**Finding the biaxial strain in the (0001) plane that gives KYS2 (R-3m) a chosen density**

Runs with PET-OMat-S in UPET are used to find the biaxial strain in the (0001) plane that brings the density of KYS2 (R-3m) to 2.990 g/cm³, within 0.010 g/cm³. Calculations are available only at -3, -1.5, 0, +1.5 and +3 %.

The first run, at 0 %, gives 3.046 g/cm³. So far the result is too high, and stretching a crystal usually lowers its density. The search therefore continues with +1.5 %, giving 2.983 g/cm³. This is within the tolerance, so the search ends after two runs. Interpolation between the runs puts exactly 2.990 g/cm³ at about +1.33 %.